## Searching among films that contain tellurium for a wanted ionisation energy

There are 11 films that contain tellurium to choose from. The target is an ionisation energy of 6.16 eV, with a tolerance of 0.04 eV. The candidates are calculated one after another with HISS in the unnamed code. These calculations start from structures that had already been relaxed with HSE06.

Earlier calculations provide the band gap of all candidates. These values are listed below.

| candidate | crystal structure | film | band gap (eV) |
|---|---|---|---|
| Sn2Te5(100) | C2/m | 17.5 Å | 1.4 |
| TeO2(100) | P2_12_12_1 | 4.3 Å | 5.5 |
| ZnTe(11-20) | P6_422 | 9.2 Å | 1.5 |
| MgHgTe2(110) | I-42d | 13.7 Å | 2.3 |
| Ag2GeTeS2(100) | Imm2 | 6.2 Å | 1.7 |
| Mg2CdHgTe4(11-20) | P3m1 | 6.9 Å | 2.8 |
| In2GeTe(110) | I-42d | 6.8 Å | 1.0 |
| Ga2In2Te5S(010) | Cm | 8.3 Å | 2.3 |
| Pb5Te3Se2(11-20) | R-3m | 8.9 Å | 1.6 |
| Ga2GeTe(110) | I-42d | 8.4 Å | 1.4 |
| Sc2TeS2(010) | Immm | 12.6 Å | 2.3 |

Among films that contain tellurium, a larger band gap mostly goes with a higher ionisation energy. This is known from earlier results. It helps us choose the next candidate.

The first candidate is Sc2TeS2(010). Its ionisation energy comes out as 6.11 eV.

This is too low. The next choice is Mg2CdHgTe4(11-20), which has a larger band gap of 2.8 eV. Its result is 6.16 eV.

The target of 6.16 eV is met within the tolerance. The search over crystals took two runs.